For SiC (wurtzite), the pressure required for a band gap of 2.31 eV within 0.02 eV is located by successive r2SCAN runs in the unnamed plane-wave code. Calculations are available only at the following settings: -2, -1, 0, 3, 7, 15, 30, 50, 75 and 100 GPa.

At 0 GPa, the initial calculation yields 2.65 eV. This is above the target. A second run at 50 GPa establishes the direction and gives 2.41 eV.

From a straight line through the last two runs, the target lies at about 70.8 GPa. The run at 75 GPa, the closest available setting, gives 2.32 eV. This meets the target of 2.31 eV within tolerance, and the search stops.

For reference, the full set of runs is tabulated below in order of execution.

```
pressure (GPa)  band gap (eV)
0                        2.65
50                       2.41
75                       2.32
```